Which of the crystals of space group C2/m that contain cobalt has the mean nearest-neighbour distance we are after?

Among 11 crystals of space group C2/m that contain cobalt, we calculate the mean nearest-neighbour distance of one candidate at a time with PET-OMat-S in UPET, looking for one within 0.003 Å of 2.441 Å.

The table below gives the mean atomic mass, which is known for all candidates:

```
candidate   mean atomic mass (u)
Al3Co2                      39.8
Co4Pd3                      79.3
Al5Co2Ir3                   82.9
Co3Ni2                      58.8
Co5Ru                       66.0
Fe5Co2                      56.7
Mn2CoIr                     90.3
CoNi2Pd                     70.7
Co2NiPtGe8                  79.4
CoNi2Pt                     92.8
Ti3Co4Ag                    60.9
```

The choice is guided by a pattern seen earlier in crystals of space group C2/m that contain cobalt. Those whose mean atomic mass is higher mostly have a larger mean nearest-neighbour distance.

First up is Al3Co2, and its mean nearest-neighbour distance is 2.406 Å. Since the value falls short, we look for a higher mean atomic mass and choose Fe5Co2, with 56.7 u. Its result is 2.441 Å. That settles it: this crystal is the one we were after.